# Crystals that contain aluminium screened for a target effective electron mass

The task is to find, among 11 crystals that contain aluminium, one whose effective electron mass equals 0.49 mₑ within 0.02 mₑ. Calculations with OFR2 in VASP 6.6.1 are done one candidate at a time.

For each candidate, the minimum direct gap has already been calculated. We collect these values here.

<table>
<tr><th>candidate</th><th>structure</th><th>minimum direct gap (eV)</th></tr>
<tr><td>AlCd2AgSe4</td><td>I-42m</td><td>0.981</td></tr>
<tr><td>LuAl2BiO6</td><td>P4/mmm</td><td>3.152</td></tr>
<tr><td>LaLuAl2O6</td><td>P4/mmm</td><td>3.513</td></tr>
<tr><td>Na2AlGaS4</td><td>I-4</td><td>3.335</td></tr>
<tr><td>AlGaAu2S4</td><td>I-4</td><td>0.504</td></tr>
<tr><td>ZrAlAu</td><td>half-Heusler</td><td>0.638</td></tr>
<tr><td>TiAlAu</td><td>half-Heusler</td><td>0.936</td></tr>
<tr><td>AlCdPS</td><td>R3m</td><td>2.000</td></tr>
<tr><td>LuYAl2O6</td><td>P4/mmm</td><td>3.312</td></tr>
<tr><td>Ba2TaAlO6</td><td>Fm-3m</td><td>3.687</td></tr>
<tr><td>HfAlAu</td><td>half-Heusler</td><td>0.865</td></tr>
</table>

We draw on earlier results for crystals that contain aluminium. In these, a larger minimum direct gap usually comes with a larger effective electron mass. The search is guided accordingly.

We begin with Na2AlGaS4. The result is 0.31 mₑ. The result lies below the target. We therefore turn to a crystal with a larger minimum direct gap: Ba2TaAlO6, at 3.687 eV. Its value is 0.89 mₑ. The last two results define a straight line. It reaches the target at a minimum direct gap of about 3.444 eV. Among those left, LaLuAl2O6 is closest, at 3.513 eV, and gives 0.50 mₑ. This is the crystal we were looking for.